### Finding a prescribed minimum direct gap within crystals that contain titanium

The task is to find, among 14 crystals that contain titanium, a crystal whose minimum direct gap is 1.441 eV, with a tolerance of 0.090 eV. Each candidate is calculated in turn using r2SCAN in VASP 6.6.1.

Each candidate's formation energy, known from earlier work of this kind, is given in the table that follows.

| candidate | structure | formation energy (eV/atom) |
|---|---|---|
| Ti2InAgO6 | I-42m | -2.372 |
| Ti2SnPb3O9 | Pmm2 | -2.252 |
| TiGeSn2O8 | Cmm2 | -2.222 |
| HfTi3Se8 | P-43m | -0.945 |
| Zr3TiS8 | Pmm2 | -1.624 |
| Ti2Pb3O7 | I4/mmm | -2.310 |
| MgZrTiO5 | Amm2 | -3.419 |
| TiGeO4 | P2_1/c | -2.575 |
| BaSrHfTiO6 | F-43m | -3.581 |
| Sr2ZrTiO6 | Fm-3m | -3.547 |
| HfTiGeO6 | Imm2 | -2.638 |
| HfTi2Pb3O9 | Pmm2 | -2.668 |
| CsLuTi2O6 | Amm2 | -3.142 |
| TiSiN2O | Cc | -1.931 |

The choice is guided by earlier results for crystals that contain titanium, in which those with a higher formation energy mostly have a smaller minimum direct gap.

1. The first candidate is Ti2InAgO6, whose minimum direct gap comes out as 1.953 eV.
2. Since the value exceeds the target, the next candidate should have a higher formation energy. This is TiSiN2O, at -1.931 eV/atom, which yields 2.821 eV.
3. With TiSiN2O the value moved in the wrong direction, which shows that formation energy does not decide everything. The search continues. As the result lies above the target, the next choice is HfTi3Se8, with a higher formation energy of -0.945 eV/atom. It gives 0.307 eV.
4. From the last two results, a straight line suggests a formation energy of about -1.390 eV/atom. The remaining candidate closest to this is Zr3TiS8 (-1.624 eV/atom), giving 1.402 eV.

That matches the target, 1.441 eV, and the search ends here.